**Target density of ZrPtGe (half-Heusler): determination of the biaxial strain in the (001) plane**

The biaxial strain in the (001) plane is sought at which ZrPtGe (half-Heusler) has a density of 10.669 g/cm³ within 0.030 g/cm³. Each run is a PBEsol calculation in Quantum ESPRESSO. Settings other than -4.5, -3, -1.5 and 0 % are not available.

A first run at 0 % yields 10.361 g/cm³. The current value is too low. It is known that stretching a crystal usually lowers its density, so the search moves to −3 % and obtains 10.620 g/cm³. Right direction, too short a step. The next run, further on at −4.5 %, gives 10.745 g/cm³. No setting meets the tolerance. The target 10.669 g/cm³ lies between the results for −4.5 % and −3 %, but neither is close enough. The nearest is −3 %, with 10.620 g/cm³. Linear interpolation reaches the target at about −3.6 %.